The task is to find the biaxial strain in its plane that brings the mean nearest-neighbour distance of GeSn2Se6 (single layer) to 2.65 Å, within 0.01 Å, with PET-OMat-S calculations in UPET. Runs could be performed at 0, +1.5, +3 and +6 % and at no other settings.

At 0 %, the first run yields 2.63 Å. It is known that stretching a crystal usually moves its atoms apart. As the current value is too low, the next run uses +1.5 % and gives 2.65 Å. This falls within the tolerance, which concludes the search.